This section determines the biaxial strain in the (001) plane for which the in-plane stress of Pd8Mo (I4/mmm) is -3.79 GPa within 0.30 GPa. All runs use PBEsol in the unnamed plane-wave code. Runs are available at -1.5, -0.75, +0.75 and +1.5 % and at no intermediate or further settings.

The first run, at -0.75 %, gives -1.77 GPa. So far the result is too high. From physics, more stretching needs more tensile stress. Accordingly, -1.5 % was run next, and it gave -3.73 GPa. This is within the tolerance, so the search ends after two runs.